The task is to find which of 15 crystals that contain aluminium has a band gap of 6.2 eV, within 0.2 eV. The band gap is calculated for one candidate at a time with G0W0@PBE in ABINIT 10.8.3. These calculations start from structures relaxed with another method, PBEsol.

The mean atomic mass of each candidate is already known and is listed below.

```
candidate         mean atomic mass (u)
AlBP2 (P3m1)                     24.93
AlBN2 (P-4m2)                    16.45
ScAlGaN3 (P3m1)                  30.61
AlGa2AsP2 (P3m1)                 50.55
Al2InP3 (P3m1)                   43.62
GaAlN2 (P-6m2)                   31.18
Al2O3 (I4/mmm)                   20.39
YScAlN3 (P3m1)                   33.81
AlN (NiAs type)                  20.49
YAlO3 (P3m1)                     32.78
InAlSb2 (P3m1)                   96.33
NbAlO4 (P-4m2)                   30.65
AlGa2Sb3 (P3m1)                  88.62
AlInSbAs (Pmm2)                  84.62
GaAlN2 (P-4m2)                   31.18
```

Among crystals that contain aluminium, a higher mean atomic mass mostly goes with a smaller band gap, according to earlier results. This guides the choice of candidates.

1. The search starts with ScAlGaN3, which gives 2.5 eV.
2. Too low. The next candidate, Al2O3, has a lower mean atomic mass of 20.39 u and gives 7.0 eV.
3. Drawing a straight line through the last two results places the target near a mean atomic mass of 22.21 u. Next is AlN (20.49 u), which gives 6.2 eV.

With this value inside the tolerance, the crystal is the one sought, and the workflow finishes after three runs.